The aim was to find the biaxial strain in the (10-10) plane at which the strain normal to the plane of SiC (P3m1) reached -1.1 %, within 0.1 %. Calculations with EDIP in LAMMPS were used. Runs were possible only at -2.4, -1.2, +1.2 and +2.4 %.

The first run, at +2.4 %, gave -1.4 %. The last value came out too low. As a crystal that is stretched in a plane usually gets thinner across it, the appropriate side was clear, and -1.2 % produced 0.7 %. With the target between the values at -1.2 % and +2.4 %, the next setting was +1.2 %. It returned -0.7 %. No setting met the tolerance. The target of -1.1 % lay between the results for +1.2 % and +2.4 %, two neighbouring settings, but neither result came within the tolerance. The closest was +2.4 %, at -1.4 %. A linear interpolation between the two results reached the target at about +1.9 %.